The aim is to find the strain along the line at right angles to a shortest lattice vector under uniaxial stress at which the minimum direct gap of GaInSeS (single layer) equals 1.244 eV, within a tolerance of 0.009 eV. The calculations use PBEsol+D3(BJ) in GPAW 26.7.0. The structures used here are those obtained from a previous relaxation with PBE. The set of settings at which calculations were possible is limited to 0, +1.2, +2.4 and +4.8 %.

Calculated at +4.8 %, the value is 1.146 eV. A value that is too low at an extreme setting leaves only one direction open. Accordingly, +2.4 % was examined next, and it gave 1.242 eV. Since this agrees with the target of 1.244 eV to within the tolerance, the search concludes after two runs.